Which biaxial strain in the (0001) plane brings the mean nearest-neighbour distance of TiMoTe2S2 (P-6m2) to 2.605 Å, within 0.001 Å? Calculations with rev-vdW-DF2, done in VASP, settle this. Only the settings 0, +0.75, +1.5 and +2.25 % can be computed.

First run at 0 %. Result: 2.594 Å.

Result so far: too low. From physics, stretching a crystal usually moves its atoms apart. The search therefore continues with +1.5 %, which gives 2.605 Å.

This is within the tolerance. The search ends.